Here we search 10 crystals that contain cadmium for one with a band gap of 2.0 eV, with a tolerance of 0.1 eV. Each step is a PBEsol calculation in VASP 6.6.1 for a single candidate. Here is the formation energy for each candidate, as found in earlier calculations.

<table>
<tr><th>candidate</th><th>structure</th><th>formation energy (eV/atom)</th></tr>
<tr><td>ZnCdNiSn</td><td>P3m1</td><td>−0.04</td></tr>
<tr><td>Cd8SeS7</td><td>P3m1</td><td>−0.61</td></tr>
<tr><td>Cs2CdSe2O6</td><td>R-3m</td><td>−1.35</td></tr>
<tr><td>Li8Cd4Pd3Sn</td><td>Pm-3m</td><td>−0.34</td></tr>
<tr><td>ZnCdSnO3</td><td>P3m1</td><td>−1.11</td></tr>
<tr><td>Cd4TeSeS2</td><td>I-42m</td><td>−0.52</td></tr>
<tr><td>Cd2TeSe</td><td>P4/mmm</td><td>−0.33</td></tr>
<tr><td>GaCd2AgS4</td><td>Pmn2_1</td><td>−0.57</td></tr>
<tr><td>Cd4SiS6</td><td>Cc</td><td>−0.65</td></tr>
<tr><td>Cd5Se2S3</td><td>I-4m2</td><td>−0.59</td></tr>
</table>

Among crystals that contain cadmium, earlier results show that the band gap is mostly smaller when the formation energy is higher. This guides our choice of candidate. Starting with Cs2CdSe2O6, we get a band gap of 3.7 eV. To bring the value down toward the target, we try Li8Cd4Pd3Sn, with a higher formation energy of −0.34 eV/atom. The result is 0.0 eV. If the formation energy and the result were linked by a straight line, the target would sit at about −0.89 eV/atom. We choose ZnCdSnO3, whose formation energy of −1.11 eV/atom is closest, and get 0.0 eV. The search is now finished, and it has not found the crystal we were after. From the rule behind the search and the values computed so far, the formation energy should fall between −1.35 eV/atom and −1.11 eV/atom. Checking the remaining candidates shows that none of them is in this range. The nearest result came from Cs2CdSe2O6, at 3.7 eV.